# Share of O replaced by Se needed for a chosen bulk modulus in CaO (rock salt)

Which share of O replaced by Se brings the bulk modulus of CaO (rock salt) to 131.6 GPa within 4.0 GPa? Runs with LDA in Quantum ESPRESSO answer this. Calculations exist for 0, 25, 75 and 100 % and for no other settings.

First run: 100 %, giving 57.5 GPa.

The first run used an end setting and gave a value that was too low. Only settings on one side remain. The next is 25 %, which gives 90.9 GPa.

The value moved toward the target but stopped short. At 0 %, further on, it is 129.2 GPa.

The result meets the tolerance. We stop here.